The aim was to find the share of Si replaced by Bi at which the lattice parameter c of Ti2NiPtSi4 (Pm) reached 6.087 Å, within 0.020 Å. Each run was a PBE calculation in Quantum ESPRESSO. The settings open to the runs were limited to 0, 6.25, 12.5 and 25 %.

The first run, at 25 %, gave 6.476 Å.

Starting from an extreme setting gave a value that was too high. With every remaining setting on one side, 6.25 % was tried next, and the result was 6.090 Å. Since this lay within the tolerance, the search was complete.